This search covers 13 crystals of space group R3m. The target Debye temperature is 767 K, with a tolerance of 20 K. One candidate at a time is calculated with PBEsol, using the unnamed code. We already have the mean nearest-neighbour distance of each candidate from earlier calculations. The values are as follows.

```
candidate    mean nearest-neighbour distance (Å)
Ti2Pt2SiGe                                 2.525
Ge11Pb3                                    2.531
GaIn3SbP3                                  2.491
Al7Sb3As4                                  2.510
ZrAlCN                                     2.182
Zn2TeSe                                    2.487
Al3InBAs5                                  2.365
Ge4Te3Se                                   2.729
Al5As3P2                                   2.403
Al4CdAs4S                                  2.429
Mg2Zn3TeSe4                                2.493
Al5Sb4As                                   2.600
SiGe4SnN8                                  1.901
```

Within crystals of space group R3m, crystals with a larger mean nearest-neighbour distance mostly show a lower Debye temperature. This comes from earlier results. It guides which candidate we try. The first crystal tried is Al5Sb4As. The result is 295 K. The value lies below the target. So the next candidate should have a smaller mean nearest-neighbour distance. We take SiGe4SnN8, whose mean nearest-neighbour distance is 1.901 Å. The result is 765 K. This is within the tolerance of the target. This crystal is the one we were looking for.